Calculations at the PBEsol level in VASP are used here to find, one by one, which of 13 crystals of space group I4mm has a formation energy of -2.5180 eV/atom, within 0.0900 eV/atom. Earlier calculations already provide mean nearest-neighbour distance for all candidates, summarised in this table.

```
candidate    mean nearest-neighbour distance (Å)
BaIn2AgRh                                   2.84
HfTiSn2O6                                   2.01
HgSnPb3S5                                   2.76
BaCuSnS4                                    2.58
Ba4Ti3SnS12                                 2.51
CsKMnF4                                     2.30
PtMoSi                                      2.55
K4Mg4SbP3                                   2.91
Ca3CrReSe7                                  2.59
VMoS5                                       2.19
MgSnPb3S5                                   2.70
Sr3ZrHfO7                                   2.18
LaScGaN3                                    2.11
```

In earlier results for crystals of space group I4mm, mean nearest-neighbour distance and formation energy mostly rise together: a larger mean nearest-neighbour distance goes with a higher formation energy. This guides the choice.

1. A first calculation on HgSnPb3S5 yields -0.4186 eV/atom.
2. Too high. Next is VMoS5, whose mean nearest-neighbour distance of 2.19 Å is smaller, with a result of -0.2286 eV/atom.
3. Contrary to the rule of thumb, the value for VMoS5 lies further off, so mean nearest-neighbour distance does not settle everything. The search goes on from here. Since the result is too high, HfTiSn2O6 is chosen next for its smaller mean nearest-neighbour distance of 2.01 Å, and it gives -2.4833 eV/atom.

The search is complete after three runs, since this crystal meets the target.